Finding the biaxial strain in its plane that gives SnO (single layer) a desired mean nearest-neighbour distance

At which biaxial strain in its plane does the mean nearest-neighbour distance of SnO (single layer) come to 2.1768 Å, within 0.0005 Å? We settle this by calculations with PBE+D3 in CP2K 2026.2. Calculations are available only at the following settings: -1.6, -0.8, 0, +0.8 and +1.6 %.

At +1.6 %, the first run gives 2.1729 Å. The opening run was placed at the edge of the range of settings. Its result fell short of the target, which leaves only the settings on one side to explore. Moving to +0.8 % gives 2.1753 Å. Following a straight line through the previous two results leads to about +0.30 %, so the next run is at 0 %. It gives 2.1771 Å. That is close enough to the target of 2.1768 Å, and the search stops.